Finding the right biaxial strain in the (110) plane for the maximum atomic spin moment of Ba2ZrRuO6 (P4/mmm)

The question was at which biaxial strain in the (110) plane the maximum atomic spin moment of Ba2ZrRuO6 (P4/mmm) reaches 0.478 μB, to within 0.005 μB. I've tried to answer it with PBEsol calculations in the unnamed plane-wave code. The calculations can only be run at -1.5, -0.75, 0, +0.75 and +1.5 %.

Starting at 0 %, I obtained 0.444 μB. Too low, then, though from one point there's no telling which way to go. I therefore did a second run at -0.75 %, which came out at 0.414 μB. A linear estimate from the last two points puts the target at roughly +0.85 %, so the next run was at +0.75 %, the closest available setting, giving 0.468 μB. The last step helped but fell short, so the next run went further, to +1.5 %. The result was 0.491 μB. None of the available settings gets within the tolerance. The target of 0.478 μB sits between the results for +0.75 % and +1.5 %, adjacent settings, and the better of them is +0.75 % with 0.468 μB. A linear interpolation suggests the target would be reached at about +1.08 %.